Screening crystals that contain aluminium for a target transverse speed of sound

PET-OMAD-S calculations in UPET 0.3.1, one candidate at a time, seek a transverse speed of sound of 4.148 km/s (within 0.070 km/s) among 12 crystals that contain aluminium.

The table gives the mean atomic mass, already known, for every candidate.

| candidate | mean atomic mass (u) |
|---|---|
| AlGaIn2Sb4 (Cm) | 101.7 |
| Al2Ga2SbAs3 (Pm) | 67.5 |
| Ti2AlW (P4_2/mmc) | 76.6 |
| SrAl2 (cubic Laves) | 47.2 |
| AlIn2AsP2 (I-4m2) | 65.6 |
| Al3Ga3As2N4 (Cm) | 41.3 |
| Ta6AlGeC4 (P-6m2) | 102.8 |
| TiAlCu (P3m1) | 46.1 |
| AlB2SbP2 (I-4m2) | 38.7 |
| AlGa2As2N (I-4m2) | 55.0 |
| Al4PN3 (Pm-3m) | 22.6 |
| TiTaAl6 (Cmmm) | 48.8 |

For crystals that contain aluminium, earlier results link a higher mean atomic mass mostly to a lower transverse speed of sound. The search uses this to choose candidates.

For Ta6AlGeC4, the first candidate, the transverse speed of sound is 2.912 km/s.

Too low. Next is Al2Ga2SbAs3, whose mean atomic mass is lower at 67.5 u, giving 2.730 km/s.

The result for Al2Ga2SbAs3 goes the wrong way, showing that mean atomic mass is not all that counts. The search continues. Since the value is too low, the search moves to a lower mean atomic mass: AlB2SbP2 (38.7 u), giving 4.080 km/s.

The value falls inside the tolerance, so the search stops with this crystal.